Among 14 crystals of space group P6/mmm, which has a volume per atom of 16.7 Å³? We accept a deviation of 0.7 Å³. The volume per atom comes from PBEsol calculations in VASP 6.6.1, one candidate at a time.

The mean atomic mass is already known for each candidate.

```
candidate,mean atomic mass (u)
Sb,121.76
LaGa2Rh3,97.85
CoSi2,38.37
Sc,44.96
Bi,208.98
LaIr3B2,122.86
NaC12,12.86
Ag,107.87
Cu2Te,84.90
CoBr,69.42
LuRh3B2,84.22
ZrTl2,166.66
Mn3Sn2Cl,72.95
CrB2,24.54
```

In crystals of space group P6/mmm, a higher mean atomic mass tends to come with a larger volume per atom. Earlier results show this, and it steers the next pick. The first calculation, for CrB2, gives a volume per atom of 7.4 Å³. The value is too low. Next comes Ag, whose mean atomic mass is higher, at 107.87 u. It gives 17.0 Å³. This is the crystal we looked for.